For W2Mo2Se5S3 (P3m1), the minimum direct gap should reach 0.98 eV, within 0.03 eV. The task is to find the biaxial strain in the (0001) plane at which this happens. Each run is a GLLB-SC calculation in GPAW. These calculations start from structures that had already been relaxed with PBE+D3(BJ). Runs are possible only at the following settings: -1.6, -0.8, 0, +0.8 and +1.6 %.

The first run, at 0 %, gives 1.16 eV. The result is above the target. With only one run, the direction is not yet known. A second run at -1.6 % gives 1.40 eV.

The last step was in the wrong direction. The search turns around. The run at +1.6 % gives 0.86 eV. The last two runs define a straight line. This line reaches the target at roughly +0.89 %. The run at the nearest setting, +0.8 %, gives 1.00 eV. This is within the tolerance. The search is complete.